**Pressure as a route to a target band gap in Sr2CaF6 (Immm)**

The question is at which pressure the band gap of Sr2CaF6 (Immm) reaches 7.72 eV, within 0.04 eV. Calculations with PBEsol in FLEUR MaX-R8.1 answer it. Calculations are available only at 0, 5, 10 and 15 GPa, so the answer must be chosen from these settings.

The first run, at 0 GPa, gives 6.92 eV. The opening run, at the outermost setting, returned a value that is too low. The remaining candidates all lie on one side of it, so 10 GPa follows, with a result of 7.49 eV. A linear estimate from the last two results puts the target at about 14.0 GPa, so the run is made at 15 GPa, the closest setting available, and gives 7.71 eV. With this result inside the tolerance, the search stops.